Strain along [110] under uniaxial stress as a handle on the mean nearest-neighbour distance of CaY (CsCl type)

Using PBE in CP2K 2026.2, we vary the strain along [110] under uniaxial stress for CaY (CsCl type) until its mean nearest-neighbour distance comes to 3.5750 Å, within 0.0010 Å. Runs are possible only at the following settings: -3, -2, -1 and 0 %.

We start at 0 % and obtain 3.5958 Å. So far the result is too high, and stretching a crystal usually moves its atoms apart. That points to -1 % as the next setting. It gives 3.5859 Å.

A straight line through the last two runs reaches the target at about -2.1 %. The nearest available setting is -2 %, which gives 3.5777 Å. Still short of the target, so we move on to -3 %, which gives 3.5717 Å. The target of 3.5750 Å lies between the results for -3 % and -2 %, which are neighbours among the available settings. Neither is within the tolerance, so the search ends without a match. -2 % comes closest, at 3.5777 Å, and linear interpolation puts the target near -2.4 %.